Using PBEsol in VASP, I looked for the strain along [0001] under uniaxial stress at which the density of TaGe2 (P6_222) equals 11.523 g/cm³ to within 0.020 g/cm³. I could only run the calculations at -1.5, 0, +1.5 and +3 %, so the answer has to come from those settings.

The first calculation, at 0 %, comes out at 11.409 g/cm³.

So far the value was too low. It is well established that stretching a crystal usually lowers its density, so the next setting to try was -1.5 %, and it gave 11.516 g/cm³. That result lies within the tolerance, so two runs were all it took.